# Finding a crystal with a chosen minimum direct gap among sheets that contain gallium

One at a time, candidates from 15 sheets that contain gallium are calculated with PBE+D3(BJ) in GPAW, until one shows a minimum direct gap of 0.9 eV within 0.1 eV.

The table below lists the mean nearest-neighbour distance of every candidate, taken from earlier calculations.

```
candidate                         form  mean nearest-neighbour distance (Å)
Ga3TeSe2                      2 layers                                 2.50
Ga6SeS5                   single layer                                 2.37
GaSe        parallel, Se over a hollow                                 2.47
GaInTeSe       turned 180°, Te over Se                                 2.64
Ga5InSe6                      2 layers                                 2.49
Ga5InTe5Se                    2 layers                                 2.58
Ga3Se2S                   single layer                                 2.43
Ga5InSe4S2                single layer                                 2.43
Ga2Te2ICl                 single layer                                 2.48
Ga2TeSe     parallel, Se over a hollow                                 2.52
Ga5InTe6                      2 layers                                 2.59
GaTeCl                        3 layers                                 2.37
Ta2GaBiSe8                single layer                                 2.54
Ga3SeS2                       3 layers                                 2.38
GaInTe2        turned 180°, Te over Ga                                 2.69
```

Earlier results for sheets that contain gallium show that those with a larger mean nearest-neighbour distance mostly have a smaller minimum direct gap. This guides the choice of the next candidate. The search starts with Ga2Te2ICl, whose minimum direct gap comes out as 1.8 eV. Too high, so GaInTeSe is tried next, with a larger mean nearest-neighbour distance of 2.64 Å. Its result is 1.3 eV. To bring the value down, a crystal with a larger mean nearest-neighbour distance is chosen: GaInTe2, at 2.69 Å. It gives 1.0 eV. This crystal is the one that was looked for, so the search ends after three runs.